Biaxial strain in the (001) plane as a means of adjusting the strain normal to the plane of SnPbTeS (Pmm2)

We searched for the biaxial strain in the (001) plane at which the strain normal to the plane of SnPbTeS (Pmm2) equals -1.1 % to within 0.3 %. All runs used r2SCAN as implemented in VASP. Runs can be performed at -3, -1.5, +1.5 and +3 %, and at no other setting.

The first run, at +3 %, gave -2.4 %. So far the result is too low. It is known that a crystal that is stretched in a plane usually gets thinner across it. The search therefore moves to -1.5 %. There the value is 1.3 %. A straight line through the last two runs reaches the target at about +1.4 %. The nearest available setting is +1.5 %, which gave -1.2 %. This meets the tolerance. In total, the search required three runs.